We require the biaxial strain in the (001) plane that brings the band gap of AlGa2As2P (Imm2) to 0.993 eV (tolerance 0.005 eV). Runs were made with GPAW at the RPBE level. Runs are limited to -1, -0.5, 0, +0.5 and +1 %, and no intermediate settings are available.

A first calculation at +1 % yields 0.914 eV. Because the first setting was at the edge of the range and its value was too low, the remaining settings all lie in one direction. +0.5 % follows and returns 0.946 eV. Drawing a straight line through the two most recent results puts the target near -0.23 %. At 0 %, the closest available setting, the result is 0.971 eV. The last two runs, joined by a straight line, point to about -0.44 %. The run at -0.5 %, the nearest available, gives 0.995 eV. This is within tolerance of the target, so the search ends after four runs.